# Finding the share of Ge replaced by In at which GeSeS (P-3m1) reaches a target lattice parameter a

We look for the share of Ge replaced by In at which GeSeS (P-3m1) has a lattice parameter a of 3.5078 Å. A difference of 0.0008 Å is allowed. The runs use PBE+D3(BJ) in the unnamed code. We can only run the calculation at 0, 4.17, 7.14 and 12.5 %. No other settings are available.

We start at 0 %. The result is 3.5016 Å. We started at an extreme setting. The value there is too low. This leaves settings on one side only. Next comes 7.14 %, with a result of 3.5102 Å. A linear estimate puts the target at about 5.1 %. We choose the nearest setting, 4.17 %. The run gives 3.5081 Å. That is close enough. 4.17 % gives 3.5081 Å, which matches the target of 3.5078 Å.